For MoS2 (single layer), we look for the biaxial strain in its plane that gives a band gap of 1.574 eV within 0.030 eV. Each run is a calculation with LDA in CP2K 2026.2. Runs are available at -1.2, 0, +1.2 and +2.4 % and at no other settings.

We begin at 0 % and obtain 1.880 eV. The value is above the target, and one run alone does not indicate the direction of change. A second run at -1.2 % gives 1.933 eV. The last step went in the wrong direction, so the next run is made on the other side, at +1.2 %. It gives 1.571 eV. The result falls within the tolerance, and the search stops after three runs. If one interpolates between the runs, the value 1.574 eV itself corresponds to a setting of about +1.19 %.